### Finding the biaxial strain in the (010) plane at which GeSnO4 (Pmn2_1) reaches a given minimum direct gap

We want to find the biaxial strain in the (010) plane that brings the minimum direct gap of GeSnO4 (Pmn2_1) to 0.758 eV, with a tolerance of 0.040 eV, using WC calculations in SIESTA 5.4.2. Only the settings -3, -2, -1 and 0 % are open to calculation, so the search proceeds over this list alone.

We begin at 0 % and obtain 0.394 eV.
With the first setting taken from one end of the range, the value it gives is too low, and so the search can only continue in one direction. Moving on to -2 %, we obtain 0.987 eV.
From a linear estimate through the last two runs, the target should lie near -1.2 %. The closest setting on offer is -1 %, which gives 0.732 eV.
The result is within the tolerance of the target, so we stop here, having made three runs.